# Adjustment of share of Al replaced by In to obtain a prescribed density for Al2O3 (R-3c)

It is to be determined at which share of Al replaced by In the density of Al2O3 (R-3c) reaches 7.04 g/cm³, within 0.20 g/cm³. This is answered by calculations with MACE-MPA-0 in MACE. Runs are possible at the following settings only: 0, 25, 50, 75 and 100 %.

Starting at 25 %, the first result is 4.99 g/cm³. This value is below the target. Since the direction of the required change cannot be inferred from a single run, a second run is made at 50 %, which gives 5.97 g/cm³. The last two runs are joined by a straight line, which meets the target at roughly 77 %. A run at 75 %, the nearest available setting, yields 6.52 g/cm³. From a linear estimate based on the last two results, the target is expected near 99 %. The closest setting that can be used is 100 %, where 6.97 g/cm³ is obtained. This is within the tolerance around the target of 7.04 g/cm³, and the search is ended after four runs.